**VB2 (P6/mmm): finding the share of V replaced by Mo that gives a chosen density of states near the Fermi level**

The aim here is to find the share of V replaced by Mo that gives VB2 (P6/mmm) a density of states near the Fermi level of 0.39 states/eV per atom, within 0.01 states/eV per atom. I ran the calculations with PBEsol in FLEUR MaX-R8.1. The settings are limited to 0, 33.3, 66.7 and 100 %, so any run has to use one of them.

The first run, at 33.3 %, gave 0.44 states/eV per atom.

The result lies above the target, but one run says nothing about the direction, so I added a run at 100 %. That gave 0.48 states/eV per atom.

This took the value further from the target. I went the other way, to 0 %, and got 0.39 states/eV per atom.

Since this lies within the tolerance, no further runs were needed. The search took three runs in total.

I collect all the runs from this section in the following table, in the order in which they were made.

```
share replaced (%)  DOS within 0.4 eV of the Fermi level (states/eV per atom)
33.3                                                                     0.44
100                                                                      0.48
0                                                                        0.39
```